For TiNbAlC (P-3m1), runs with PET-OMat-S in UPET search for the strain along [1-100] under uniaxial stress that brings the volume per atom to 14.528 Å³, within 0.010 Å³. Runs are possible only at -1.2, 0, +1.2 and +2.4 %.

A first calculation at 0 % returns 14.427 Å³.

So far the result is too low. Because stretching a crystal usually gives it more volume, the search turns to +1.2 %. The run there gives 14.527 Å³.

This falls within the tolerance, so the search for 14.528 Å³ ends with two runs.